Here we search for an electron affinity of 3.93 eV, within 0.09 eV, among 12 sheets that contain sulfur. Candidates are calculated one at a time with r2SCAN+D3(BJ) in GPAW 26.7.0.

Earlier calculations give the band gap of each candidate, listed in the table below.

| candidate | form | band gap (eV) |
|---|---|---|
| Ga2NiS4 | 2 layers | 1.179 |
| Bi2S3 | 3 layers | 1.046 |
| ZrHf2Se2S4 | 2 layers | 1.163 |
| Sb2S2O | single layer | 2.240 |
| Hf4TiSnS12 | 2 layers | 0.806 |
| SiS2 | 4 layers | 1.951 |
| HfTeS | single layer | 0.232 |
| GeSnS4 | 2 layers | 1.601 |
| ZrSnS4 | single layer | 0.666 |
| WMoSe2S2 | 3 layers | 1.129 |
| PtSnSe2S2 | 3 layers | 1.177 |
| PtSeS | 4 layers | 0.520 |

Earlier results for sheets that contain sulfur show that those with a larger band gap mostly have a smaller electron affinity. We use this to guide the choice. Our first run is for Bi2S3, which gives 5.26 eV. The value is too high, so we choose SiS2, which has a larger band gap of 1.951 eV. The calculation gives 3.91 eV. This lies within the tolerance of the target, so we have found our crystal.